The target is a density of 4.37 g/cm³ (within 0.01 g/cm³) for Mg2ZnCdO4 (Amm2). Calculations with PBEsol in VASP locate the required biaxial strain in the (001) plane. The accessible settings are limited to -2.4, -1.2, 0, +1.2 and +2.4 %.

We start at 0 % and obtain 4.47 g/cm³. Physical reasoning sets the next step: stretching a crystal usually lowers its density. As the value is too high, the search continues at +1.2 % and obtains 4.42 g/cm³. A straight line through the last two runs reaches the target near +2.4 %. The nearest available setting, +2.4 %, gives 4.37 g/cm³. The result agrees with the target of 4.37 g/cm³ within the tolerance, and the search is complete.